**Setting the band gap of Ge2Sn2Se3S (Pm) by adjusting the pressure**

Question: for which pressure is the band gap of Ge2Sn2Se3S (Pm) equal to 0.227 eV, within 0.009 eV? I settle it with calculations at the LDA level in GPAW 26.7.0. Before these calculations, I relaxed the crystal structures with rev-vdW-DF2. I can only carry out calculations at 0, 1, 2 and 3 GPa and at no other setting.

At 2 GPa I obtain 0.273 eV.

Since the result is too high and a single run shows no direction, I add a run at 0 GPa. It yields 0.403 eV.

I draw a straight line through the last two results. It meets the target near 2.7 GPa, so I run at 3 GPa, the closest setting, and get 0.225 eV.

That is within tolerance: 3 GPa gives 0.225 eV. I made three runs to get here.